The goal is a c-axis Drude plasma energy of 8.73 eV, within 0.30 eV. The candidates are 12 crystals of space group R-3m. We compute them one by one using PBE in Quantum ESPRESSO.

Here is the Fermi velocity of each candidate. We know these from earlier calculations.

| candidate | mean Fermi velocity (×10⁵ m/s) |
|---|---|
| FePd | 3.64 |
| Al2PN | 8.15 |
| Al3Cu | 10.17 |
| In2Ag | 10.83 |
| Zr2CN | 8.04 |
| ZrNbC2 | 6.25 |
| Al2AsP | 7.14 |
| Hf2CN | 8.95 |
| Ca2N | 4.62 |
| Ba2N | 2.84 |
| Ti2N | 2.93 |
| Sr2N | 4.60 |

Among crystals of space group R-3m, earlier results link the two properties. A higher Fermi velocity mostly comes with a higher c-axis Drude plasma energy. That guides the next choice.

We start with Ca2N. The result is 0.92 eV. We fell short. So we pick In2Ag, which has a higher Fermi velocity of 10.83 ×10⁵ m/s. The result is 8.53 eV. That is close enough to the target. This crystal is the one, and it took two runs to find.